For InAs (zinc blende), the volume per atom is to be brought to 26.442 Å³, within 0.090 Å³, by varying the pressure. Calculations with SCAN in VASP 6.6.1 supply the values. The accessible settings are limited to 0, 1.5, 3 and 4.5 GPa.

The search begins at 0 GPa, which gives 28.237 Å³. The value so far is too high. Since pressure lowers the volume per atom, the next setting is 3 GPa. It gives 26.944 Å³. The last two runs, joined by a straight line, meet the target near 4.2 GPa. Of the available settings, 4.5 GPa is closest. It gives 26.414 Å³. This meets the tolerance. The search is complete.

Below, the same runs appear in tabular form, earliest first.

```
pressure (GPa),volume per atom (Å³)
0,28.237
3,26.944
4.5,26.414
```